For LuHfAlO5 (Amm2), the pressure giving a volume per atom of 12.75 Å³, with a tolerance of 0.02 Å³, was searched for. The calculations were carried out at the PBEsol level using VASP. The accessible settings are restricted to 0, 2, 4 and 6 GPa, and no runs are possible at any other value.

A first calculation was made at 0 GPa, yielding 12.90 Å³. A value that is too high has been obtained up to this point. Since pressure lowers the volume per atom, the setting 2 GPa is selected next, and the result is 12.75 Å³. The tolerance is met, and the search is concluded with two runs in total.